At which pressure does the maximum zone-centre phonon frequency without LO shift of In2SbAs (P3m1) reach 223.66 cm⁻¹, within 1.00 cm⁻¹? We answer this with calculations using AM05 in VASP. For this question, the set of allowed settings is fixed: 0, 1.5, 3 and 4.5 GPa.

We start at 0 GPa. The result is 200.21 cm⁻¹. The result of the first run, made at the edge of the range of settings, was below the target. This leaves settings on one side only. Of these, 3 GPa is run next, with the result 216.50 cm⁻¹. A straight line through the last two runs reaches the target at about 4.3 GPa. The nearest available setting is 4.5 GPa, and it gives 223.44 cm⁻¹. The result meets the target of 223.66 cm⁻¹ within the tolerance. The search stops here.

For reference, the runs described so far are given below in the order of calculation.

```
pressure (GPa)  max. phonon at Γ, no LO shift (cm⁻¹)
0                                             200.21
3                                             216.50
4.5                                           223.44
```